Search among 13 crystals of space group P4/mmm for a maximum zone-centre phonon frequency without LO shift of 179.73 cm⁻¹, tolerance 20.00 cm⁻¹. Method: PBE in Quantum ESPRESSO, one candidate per run.

Earlier runs already give the bulk modulus for all candidates. See the table.

```
candidate,bulk modulus (GPa)
CaPbTe2,38.0
BaPbO2,77.5
GaAlN2,233.0
Ba2SrPbO,36.7
Rb2IBr,12.2
ZrTiN2,255.6
TiAl,113.9
K2IBr,13.6
TiTaCN,300.7
Al2RhIr,212.8
BaSrSeO,47.5
PdPt,213.7
Al2NiRu,177.0
```

For crystals of space group P4/mmm, earlier results show a trend: those with a higher bulk modulus mostly have a higher maximum zone-centre phonon frequency without LO shift. The search uses this.

Run 1 is PdPt. The maximum zone-centre phonon frequency without LO shift comes out at 201.45 cm⁻¹. Too high, so we look for a lower bulk modulus. Al2RhIr has 212.8 GPa. It gives 408.80 cm⁻¹. Al2RhIr went the wrong way. So the bulk modulus is not all that counts. We go on. To bring the value down, I picked TiAl, with a lower bulk modulus (113.9 GPa), and got 302.63 cm⁻¹. Too high. Next is a crystal with a lower bulk modulus: BaSrSeO, at 47.5 GPa. It gives 189.20 cm⁻¹. That matches the target of 179.73 cm⁻¹. This is the crystal sought.